To find which of 15 crystals of space group Fm-3m reaches a density of states near the Fermi level of 1.263 states/eV per atom within 0.040 states/eV per atom, the candidates are calculated one after another with VASP at the PBE level. For each of the candidates, the mean nearest-neighbour distance has already been calculated in earlier work, and these values are collected in the table below.

\begin{tabular}{lr}
\hline
candidate & mean nearest-neighbour distance (Å) \\
\hline
ZrFePb2O6 & 2.10 \\
Li3La & 3.23 \\
ZnRePb2O6 & 2.13 \\
Ba2FeMoO6 & 2.16 \\
BaSrNb2O6 & 2.22 \\
Ba2CaOsO6 & 2.19 \\
TaRuPb2O6 & 2.17 \\
Sr2CoWS6 & 2.53 \\
Mg7V & 3.13 \\
Y2MnFeO6 & 2.05 \\
Ni7Cu & 2.50 \\
FeAg3 & 2.79 \\
BaNb2PbO6 & 2.22 \\
FeNi7 & 2.50 \\
Sr2NiWS6 & 2.54 \\
\hline
\end{tabular}

Earlier results for crystals of space group Fm-3m point to a common trend: where the mean nearest-neighbour distance is larger, the density of states near the Fermi level is mostly higher as well. This relation guided the choice of candidates.

The first calculation, for FeAg3, returns 0.804 states/eV per atom. As the result falls short of the target, the search turns to a crystal with a larger mean nearest-neighbour distance, namely Li3La (3.23 Å), and obtains 1.235 states/eV per atom. This value matches the target of 1.263 states/eV per atom within the tolerance, so this crystal is the one sought.